This search uses PBEsol in VASP to find out at which biaxial strain in the (0001) plane the Fermi velocity of Ti (hcp) comes to 2.662 ×10⁵ m/s, within 0.020 ×10⁵ m/s. Runs can be done only at -1.5, 0, +1.5 and +3 %, and at no other settings.

The search opens with a run at 0 %. The result is 2.742 ×10⁵ m/s. This is too high, and the right direction is not yet known. At +1.5 %, the second run gives 2.705 ×10⁵ m/s. A straight line through the last two runs reaches the target at about +3.2 %. The nearest available setting is +3 %, which gives 2.611 ×10⁵ m/s. No setting hits the target. +1.5 % and +3 % are neighbouring settings whose results bracket 2.662 ×10⁵ m/s, but neither is within tolerance. The closer one is +1.5 %, at 2.705 ×10⁵ m/s, and a straight line between the two results crosses 2.662 ×10⁵ m/s at about +2.2 %.

The table that follows gathers the runs described above, listed in the order they were made.

| strain (%) | mean Fermi velocity (×10⁵ m/s) |
|---|---|
| 0 | 2.742 |
| 1.5 | 2.705 |
| 3 | 2.611 |